For 15 crystals that contain cadmium, the task is to find one whose minimum direct gap equals 2.90 eV within 0.08 eV, by calculating the minimum direct gap of single candidates in GPAW with GLLB-SC. These calculations start from structures relaxed with a different method, LDA. The candidates and their previously known mean atomic masses are as follows.

| candidate | mean atomic mass (u) |
|---|---|
| ZnCd3S4 (Cm) | 66.4 |
| CdPbS2 (R3m) | 95.9 |
| MgCdTe2 (P3m1) | 98.0 |
| CdZnS2 (P-4m2) | 60.5 |
| MgCdSe2 (P3m1) | 73.7 |
| Mg3Cd4HgTe8 (Pm) | 109.0 |
| Zn2CdSe3 (P3m1) | 80.0 |
| CdHg5Te6 (C2) | 156.7 |
| Zn5CdHg2Te8 (Pm) | 116.3 |
| Cd6TeSe5 (R3) | 99.7 |
| CdSnO3 (R-3) | 55.8 |
| Rb4Ca3CdCl12 (Im-3m) | 50.0 |
| Cd2SeS (P3m1) | 84.0 |
| Mg3Cd4HgS8 (Pm) | 61.2 |
| Zn5CdSe3S3 (Cm) | 64.4 |

The choice of candidates is guided by earlier results for crystals that contain cadmium, in which a higher mean atomic mass mostly goes with a smaller minimum direct gap.

The search begins with Zn5CdHg2Te8, giving 1.18 eV. As the last result is too low, Cd2SeS, with a lower mean atomic mass (84.0 u), was calculated next and gave 1.73 eV. To bring the value up, the next pick had a lower mean atomic mass. It was Zn5CdSe3S3, whose mean atomic mass was 64.4 u, and the result was 2.32 eV. Being below the target, the result points to a lower mean atomic mass. For CdSnO3 (mean atomic mass 55.8 u), the calculation gave 3.16 eV. Joining the last two results by a straight line, the target corresponds to a mean atomic mass of approximately 58.5 u. The calculation for CdZnS2, the nearest remaining candidate at 60.5 u, gave 2.92 eV. The target of 2.90 eV is thereby met within the tolerance, and this crystal is identified as the one sought.